For Na2H2SO (Pm), the goal is a volume per atom of 12.874 Å³ within 0.004 Å³, and LDA calculations in VASP are used to find the strain along [001] under uniaxial stress that achieves it. Because the runs could be performed only at -0.8, 0, +0.8 and +1.6 %, the search for the wanted value is restricted to these settings.

A first calculation at 0 % gives 12.895 Å³. The value so far was too high. Because stretching a crystal usually gives it more volume, the next run used -0.8 %, which gave 12.873 Å³. This meets the target of 12.874 Å³ within the tolerance, and the search stops. An interpolation between the runs places an exact value of 12.874 Å³ at roughly -0.764 %.